### Finding the biaxial strain in the (001) plane that gives SnO2 (P4_2/mnm) a chosen minimum direct gap

In this example, the question is at which biaxial strain in the (001) plane the minimum direct gap of SnO2 (P4_2/mnm) reaches 0.972 eV, within 0.010 eV. To answer it, we run calculations with revPBE in ABINIT. For the geometry, the structures were taken as relaxed earlier with PBEsol. For this question, the allowed settings are -1, 0, +1 and +2 %. A run at any other setting is not possible.

Our first try is at 0 %, and it gives 1.064 eV. That is too high. With only one run, we do not yet know which way to go, so a second run is made at −1 %. It gives 1.156 eV. A straight line through the last two runs reaches the target at about +1.0 %. The nearest available setting is +1 %, which gives 0.977 eV. Here the result matches the target of 0.972 eV within the tolerance, and the search ends.